We want to find the biaxial strain in the (0001) plane at which HfSe2 (CdI2 type) has an in-plane stress of 4.0 GPa, give or take 0.4 GPa. To find it, we run PET-OMat-S+D3(BJ) calculations in UPET. The available settings are limited to -3, -1.5, +1.5 and +3 %.

At +1.5 %, the first calculation yields 2.0 GPa. Our current value is too low, and more stretching needs more tensile stress. The search therefore moves to +3 %, which gives 3.8 GPa. The result is close enough to the target, so we are done after two runs.